Calculations at the MACE-MPA-0 level in MACE 0.3.16 were used to locate the biaxial strain in the (001) plane at which ZrPtSi (Pnma) attains a minimum optical phonon frequency of 69.9 cm⁻¹, to within 3.0 cm⁻¹. Runs can be carried out only at -3, -1.5, 0, +1.5 and +3 %, with no intermediate settings.

A first calculation at 0 % gives a value of 81.7 cm⁻¹. This is too high, and since a single run does not show which direction to take, a second run was made at +3 %, giving 61.7 cm⁻¹.

From a straight line through the last two points, the target should lie at roughly +1.8 %. The run at +1.5 %, the nearest setting available, yields 77.8 cm⁻¹. Neither +1.5 % nor +3 %, which are adjacent among the available settings, brings the result within the tolerance, even though the target of 69.9 cm⁻¹ lies between their results. The closest is +1.5 %, with 77.8 cm⁻¹. On a straight line between the two results, the target would be reached at about +2.2 %.